## Searching crystals of space group Cm for a target volume per atom

Among 14 crystals of space group Cm, we look for one with a volume per atom of 16.84 Å³ within 0.60 Å³, calculating the volume per atom with MACE-MPA-0+D3(BJ) in MACE 0.3.16 for one candidate at a time.

The table below lists the known mean atomic mass of every candidate.

| candidate | mean atomic mass (u) |
|---|---|
| Ga5InAs5P | 72.42 |
| AlGa3In2Sb6 | 99.70 |
| BiSb3Te3Se2S | 114.71 |
| Na2LiC3N3O3 | 14.91 |
| TaNb3Sb4 | 118.34 |
| Ti4SN4O | 29.56 |
| Al3Ga2Sb2As3 | 68.87 |
| Al2SbP | 51.67 |
| W3MoS8 | 75.33 |
| Pt2SnSe3S3 | 93.55 |
| Ga6SbAs2P3 | 65.24 |
| In6SbAsP4 | 84.12 |
| GaIn2Se2S | 81.56 |
| Li4Nb4S7O | 39.99 |

The choice follows a trend from earlier results for crystals of space group Cm: where the mean atomic mass is higher, the volume per atom is mostly larger as well. For the first candidate, Ga6SbAs2P3, the calculation yields 22.36 Å³. To bring the result down, we take a crystal with a lower mean atomic mass, namely Ti4SN4O at 29.56 u. Its result is 16.76 Å³. With this value within the tolerance, the search has found its crystal after two runs.